This part asks at which pressure the lattice thermal conductivity at 300 K of KMgF3 (cubic perovskite) comes to 8.5 W/(m K), with a tolerance of 0.2 W/(m K). To answer this, calculations were run with PET-OMat-S in UPET. It should be kept in mind that runs are possible only at 0, 3, 6 and 9 GPa.

A first run is made at 0 GPa, and it gives 6.0 W/(m K). Since the first result was too low and it came from the setting at the very end of the range, the search had to move in the only direction left. This led to 3 GPa, which gave 7.2 W/(m K).

A linear estimate from the last two runs gives about 6.2 GPa. The next run is therefore made at 6 GPa, the nearest available setting, and gives 8.5 W/(m K). With this value inside the tolerance, the search is finished.